Which of 13 crystals of space group R-3m has a volume per atom of 13.8 Å³, within 0.7 Å³? The volume per atom is calculated with PBE in the unnamed code, one candidate at a time.

The candidates and their known mean atomic mass are as follows:

```
candidate,mean atomic mass (u)
Al3In2N5,38.06
AgHF2,36.72
Mg4CuO5,24.08
Cu3AgO2,55.08
KBiS2,78.05
CuPt,129.31
Li4Co3RuO8,27.10
GaIn3Cd2O8,54.79
AlNi,42.84
Li4CdP2,28.87
Pt3Te4,156.52
CdPbTe2,143.70
Cd6As3P,93.02
```

Earlier results for crystals of space group R-3m show that those with a higher mean atomic mass mostly have a larger volume per atom. This guides the choice.

1. First comes Cd6As3P, which gives 26.3 Å³.
2. This is more than the target, which points toward a lower mean atomic mass. Mg4CuO5, with 24.08 u, gives 9.7 Å³.
3. A straight line through the last two results puts the target at a mean atomic mass of about 41.11 u. Of the crystals left, AlNi comes nearest (42.84 u), and it gives 12.6 Å³.
4. Through the last two results, a straight line meets the target near a mean atomic mass of 50.60 u. GaIn3Cd2O8, with 54.79 u, is closest of those left and gives 13.8 Å³.

This crystal is the one looked for, found after four runs.